Which of 15 crystals of space group Cmcm has a shear modulus of 164.93 GPa, within 5.00 GPa, is determined by calculating the shear modulus of one candidate at a time with PET-OMAD-S in UPET 0.3.1. For each candidate, the volume per atom from earlier calculations is given in the following table.

| candidate | volume per atom (Å³) |
|---|---|
| K2AuBi | 34.192 |
| ScSi | 17.621 |
| ZrSi2 | 16.303 |
| NbGe2 | 16.234 |
| NbB | 11.236 |
| Ca2AuN | 19.095 |
| ZrTiSi | 17.367 |
| HfPt | 18.274 |
| Ag2SiO3 | 14.197 |
| AlMoB | 11.462 |
| SiGe2 | 21.706 |
| In2PbP2 | 23.973 |
| BaGe2Sn | 26.705 |
| InI | 34.498 |
| Hf3AlN | 16.369 |

For crystals of space group Cmcm, earlier results indicate that the shear modulus is mostly lower where the volume per atom is larger. This trend is used to select the next candidate.

1. Starting with ZrTiSi, the calculated shear modulus is 67.81 GPa.
2. As the result lies below the target, NbB is chosen next for its smaller volume per atom of 11.236 Å³. It yields 166.56 GPa.

This lies within the tolerance, which identifies this crystal as the one sought.